**Screening crystals with the zinc-blende structure for a given density**

Among 8 crystals with the zinc-blende structure, one is sought whose density equals 6.546 g/cm³ within 0.200 g/cm³. Each candidate is calculated in turn with MACE-MPA-0 in MACE.

The mean atomic mass of each candidate is already known and is listed in the table below.

\begin{tabular}{lr}
\hline
candidate & mean atomic mass (u) \\
\hline
InAs & 94.9 \\
TaC & 96.5 \\
MgO & 20.2 \\
LiO & 11.5 \\
RbF & 52.2 \\
TlAs & 139.7 \\
SiGe & 50.4 \\
BeSe & 44.0 \\
\hline
\end{tabular}

In earlier results for crystals with the zinc-blende structure, those with a higher mean atomic mass mostly had a higher density. The search relies on this trend when choosing candidates.

The calculation for TaC, the first candidate, gives 11.602 g/cm³. Because the last result is too high, the search moves to a crystal with a lower mean atomic mass, namely MgO (20.2 u). The result is 2.744 g/cm³. A straight line fitted to the previous two results reaches the target at a mean atomic mass of about 52.9 u. Of those not yet calculated, RbF (52.2 u) comes nearest and yields 2.806 g/cm³. Because the last result is too low, the search moves to a crystal with a higher mean atomic mass, namely InAs (94.9 u). The result is 5.300 g/cm³. The search ended without a match. Judging from the results so far and the rule that guided the search, the sought crystal should have a mean atomic mass between 94.9 u and 96.5 u, but none of the untried candidates falls in that range. The closest result, 5.300 g/cm³, belonged to InAs.